### Screening crystals of space group P2_1/c that contain oxygen by their density

In this example we search among 11 crystals of space group P2_1/c that contain oxygen. The goal is a density of 7.84 g/cm³, within 0.10 g/cm³. We run r2SCAN calculations in VASP, one candidate after another. Here are the candidates with their mean atomic mass. These values are known in advance.

| candidate | mean atomic mass (u) |
|---|---|
| TaFeO4 | 50.1 |
| TaNO | 70.3 |
| Ag3O4 | 55.4 |
| TiGeO4 | 30.7 |
| HfGeO4 | 52.5 |
| NbGaO4 | 37.8 |
| SiGeO4 | 27.5 |
| BaBiO3 | 78.9 |
| Sn2O3 | 57.1 |
| HfSiO4 | 45.1 |
| LuScAl2O6 | 37.0 |

The mean atomic mass is a good guide here. For crystals of space group P2_1/c that contain oxygen, earlier results show that a higher mean atomic mass mostly means a higher density. We choose candidates with this in mind. Our first choice is TiGeO4. For it we obtain 5.15 g/cm³. The target is higher than this. We move to a crystal with a higher mean atomic mass. That is Sn2O3, at 57.1 u. The result is 6.74 g/cm³. A linear estimate from the last two results places the target near a mean atomic mass of 75.4 u. The closest remaining candidate is BaBiO3, at 78.9 u, giving 7.88 g/cm³. This crystal fits. The search is over.